Among 11 films that contain germanium, we look for one with an electron affinity of 5.7 eV, to within 0.1 eV. Candidates are calculated one after another with PBE+D3(BJ) in VASP 6.6.1. The crystal structures had been relaxed with PBE beforehand. The table gives the band gap of the candidates, taken from earlier calculations.

| candidate | crystal structure | film | band gap (eV) |
|---|---|---|---|
| Si2Ge2SnC(010) | Cm | 7.4 Å | 0.301 |
| Ge5Sn5H4(110) | – | 11 Å, H-capped, H at the surface | 0.329 |
| ZnGeP2(110) | I-42d | 3.9 Å | 1.321 |
| Si3GeC2(100) | Imm2 | 9.7 Å | 0.548 |
| GeO2(0001) | P3_121 | 7.7 Å | 2.519 |
| SnGeSiC(11-20) | P3m1 | 3.8 Å | 0.745 |
| Si2GeSn3(010) | Imm2 | 8.6 Å, H-capped | 0.181 |
| Ge2SnPb(11-20) | R3m | 4.5 Å | 0.268 |
| Ge3N4(0001) | P6_3/m | 6.2 Å | 1.075 |
| Ge2N2O(010) | Cmc2_1 | 11.7 Å | 1.633 |
| GeSnO4(001) | P2/c | 10.1 Å | 0.733 |

For films that contain germanium, earlier results indicate that the electron affinity is mostly larger where the band gap is larger. The choice of candidates follows this trend. For Ge2SnPb(11-20), the first candidate, the calculated electron affinity is 4.1 eV. The value is below the target. The next candidate, Ge2N2O(010), has a larger band gap of 1.633 eV and yields 5.0 eV. Since the value is below the target, we move to a larger band gap and take GeO2(0001), whose band gap is 2.519 eV. The result is 5.7 eV. This crystal meets the target 5.7 eV within the tolerance, so it is the one sought. The search ends after three runs.